## Selection of a crystal from films that contain copper by its ionisation energy

For 8 films that contain copper, the aim is to find one with an ionisation energy of 4.659 eV (tolerance 0.040 eV). The ionisation energy was obtained one candidate at a time, using r2SCAN+SOC in the unnamed code. Structural relaxation was done separately with r2SCAN, and the relaxed structures were used as input. The following table lists the previously calculated band gap of each candidate.

| candidate | crystal structure | film | band gap (eV) |
|---|---|---|---|
| Cu2SnTe3(100) | Imm2 | 4.3 Å | 0.5 |
| CuGeAsSe(11-20) | R3m | 3.9 Å | 1.1 |
| Cu2SiTe3(100) | Imm2 | 4.2 Å | 0.9 |
| CuPbAsO4(010) | P-1 | 11.4 Å | 2.1 |
| Cu2GeS3(100) | Imm2 | 9.4 Å | 0.4 |
| CuAsS(100) | Pnma | 16.9 Å | 0.2 |
| SrCuAs(11-20) | P6_3/mmc | 4.2 Å | 1.1 |
| CuSiAsS(11-20) | R3m | 3.8 Å | 1.5 |

Since earlier results for films that contain copper show that a higher ionisation energy is mostly found together with a larger band gap, the candidates were chosen accordingly.

Starting with CuPbAsO4(010), a value of 5.674 eV is found. This is too high, so a crystal with a smaller band gap is taken next: CuGeAsSe(11-20), with a band gap of 1.1 eV. It gives 5.320 eV. As the result is above the target, Cu2SnTe3(100) was chosen next for its smaller band gap (0.5 eV). This gives 4.658 eV. With the target of 4.659 eV matched within tolerance, the search ends at this crystal after three runs.